## Finding the strain along [001] under uniaxial stress that gives NaLiMn2O4 (Pmm2) the wanted volume per atom

We seek the strain along [001] under uniaxial stress at which NaLiMn2O4 (Pmm2) attains a volume per atom of 10.23 Å³ to within 0.01 Å³, determining it through SevenNet-0+D3(BJ) calculations in SevenNet 0.13.0. Calculations are available only at -3, -2, -1 and 0 %, so the answer has to be drawn from these settings.

A calculation at 0 % provides the starting value of 10.32 Å³. The result so far was too high, and since stretching a crystal usually gives it more volume, the next run used -2 %, which gave 10.22 Å³.

Since this meets the target of 10.23 Å³ within the tolerance, the search ended here, having required two runs in all. An interpolation between the runs places the exact value of 10.23 Å³ at about -1.80 %.